**The Young's modulus of crystals that contain aluminium: selecting a candidate with a desired value**

Among 10 crystals that contain aluminium, a crystal is sought with a Young's modulus of 72 GPa, within a tolerance of 8 GPa. The Young's modulus of each candidate is calculated in turn with PET-OMat-S, using UPET. The formation energy of each candidate is known from earlier calculations and is listed below.

| candidate | formation energy (eV/atom) |
|---|---|
| AlFeAsN (P3m1) | 0.0311 |
| Al3Ga3Sb4As2 (Pmm2) | -0.2064 |
| Al3CoCuPt (P4mm) | -0.5835 |
| AlAg7 (Fm-3m) | -0.0444 |
| TiAlN2 (P4/mmm) | -1.3617 |
| Nb4ZnAl6Ag2Si3 (Pmm2) | -0.2749 |
| Al5In3Sb8 (Cm) | -0.1228 |
| ScAlIn2N4 (R3m) | -0.5815 |
| ScAl3In2N6 (P31m) | -0.8895 |
| ScAlIn2N4 (Fmmm) | -0.5501 |

The choice is guided by a trend in earlier results for crystals that contain aluminium: those with a higher formation energy mostly show a lower Young's modulus.

The search begins with ScAlIn2N4 (Fmmm), whose Young's modulus is calculated to be 268 GPa.

This result is too high, so a crystal with a higher formation energy is taken next: AlFeAsN, with a formation energy of 0.0311 eV/atom. It gives 57 GPa.

A straight line through the last two results places the target at a formation energy of about -0.0102 eV/atom. Of the remaining candidates, AlAg7 comes closest, with -0.0444 eV/atom, and gives 69 GPa.

Accordingly, this is the crystal that was looked for, and no further candidates need be examined.